Search for a target ionisation energy among films with (010) faces

The aim is to find, among 9 films with (010) faces, a crystal whose ionisation energy equals 5.797 eV to within 0.060 eV. Candidates are evaluated successively by PBEsol calculations with VASP.

The mean nearest-neighbour distance of each candidate, known from earlier calculations, is listed below.

| candidate | crystal structure | film | mean nearest-neighbour distance (Å) |
|---|---|---|---|
| Ga3AlN4(010) | Cm | 6.3 Å | 1.8567 |
| Zn2SO(010) | Cm | 15.6 Å | 2.0353 |
| K2SCl2O5(010) | – | 11 Å, S at the surface | 1.7827 |
| Sc2AlIn2N5(010) | Imm2 | 9.1 Å | 2.1725 |
| ZrTiO4(010) | P2_1/m | 7.7 Å | 1.8586 |
| Mg2SiO4(010) | Pbam | 8.8 Å | 1.8391 |
| Al2GaIn2As5(010) | Cm | 6.2 Å | 2.4857 |
| Cu2SiSeS2(010) | Imm2 | 5.5 Å | 2.1716 |
| Al3AsP2(010) | Imm2 | 17.6 Å | 2.3677 |

As earlier results for films with (010) faces show, candidates whose mean nearest-neighbour distance is larger usually have an ionisation energy that is lower. The search is steered by this trend.

We begin with Cu2SiSeS2(010), for which the ionisation energy comes out as 4.862 eV.

The result being too low, the search proceeds to ZrTiO4(010), whose mean nearest-neighbour distance of 1.8586 Å is smaller. It returns 7.423 eV.

From a straight line through the last two results, a mean nearest-neighbour distance of about 2.0573 Å is expected to meet the target. The remaining candidate nearest to this is Zn2SO(010), at 2.0353 Å, giving 6.108 eV.

The search ends without a crystal meeting the target of 5.797 eV. Given the computed values and the selection rule, a suitable crystal should have a mean nearest-neighbour distance in the range 2.0353 Å to 2.1716 Å, yet no untried candidate lies in that range. The nearest value, 6.108 eV, was obtained for Zn2SO(010).